Sought here is a crystal among 14 crystals that contain tungsten with a c-axis product of resistivity and mean free path of 7.117 ×10⁻¹⁶ Ω m², within 1.000 ×10⁻¹⁶ Ω m². Values come from PBE in GPAW 26.7.0, one candidate at a time.

Earlier calculations give the Fermi velocity of each candidate:

| candidate | mean Fermi velocity (×10⁵ m/s) |
|---|---|
| ZrWGe2 (P-6m2) | 3.6 |
| TiWC (P3m1) | 2.2 |
| ZrWC2 (P-6m2) | 4.9 |
| WMo (P4/mmm) | 5.9 |
| W2Mo (I4/mmm) | 7.0 |
| WMo2 (I4/mmm) | 6.9 |
| TaWGe (P3m1) | 4.5 |
| ZrWC (P3m1) | 2.1 |
| TaWC (P3m1) | 6.6 |
| Re2W (I4/mmm) | 6.4 |
| TaWN (P3m1) | 6.0 |
| ZrWGe (P3m1) | 3.6 |
| TiWC (R3m) | 2.6 |
| ZrWSi2 (P-6m2) | 3.9 |

The choice is guided by earlier results for crystals that contain tungsten: where the Fermi velocity is higher, the c-axis product of resistivity and mean free path is mostly smaller. First up: ZrWC, with a c-axis product of resistivity and mean free path of 41.034 ×10⁻¹⁶ Ω m². With the value too high, W2Mo is tried next for its higher Fermi velocity of 7.0 ×10⁵ m/s. Result: 7.737 ×10⁻¹⁶ Ω m². With a result matching 7.117 ×10⁻¹⁶ Ω m², this crystal is the one looked for. It took two runs.